## Which of the crystals that contain iron has the wanted volume per atom

Goal: a volume per atom of 10.99 Å³, with a tolerance of 0.40 Å³. Candidates: 13 crystals that contain iron. Method: PBE in VASP, one crystal per run. Already at hand is the mean atomic mass of every candidate:

| candidate | mean atomic mass (u) |
|---|---|
| LaFePtSi2 (I-4m2) | 89.2 |
| Sc2In9Fe3 (Ama2) | 92.2 |
| BaCaFe2O6 (P4/mmm) | 38.5 |
| Hf8Ti2FeGe7 (P-31m) | 116.0 |
| MnFe3Pd4 (I4/mmm) | 81.0 |
| BaFe3Pb6 (Cmcm) | 154.8 |
| ScTaFe4 (P6_3mc) | 74.9 |
| FeCuPt2O4 (C2/m) | 71.7 |
| TaFe (CsCl type) | 118.4 |
| MnFeCoPt (P4mm) | 91.2 |
| Hf2Fe3Si2P2 (Cmce) | 71.4 |
| Lu2FeAs2 (Cmc2_1) | 111.1 |
| Fe5Si2B (I4/mcm) | 43.3 |

Earlier results for crystals that contain iron show that a higher mean atomic mass mostly goes with a larger volume per atom. This guides the choice.

Starting with MnFe3Pd4 gives 14.09 Å³.

The last result is above the target, so the search moves to a lower mean atomic mass. FeCuPt2O4, with 71.7 u, gives 11.16 Å³.

The search ends here, after two runs. This crystal is the one sought.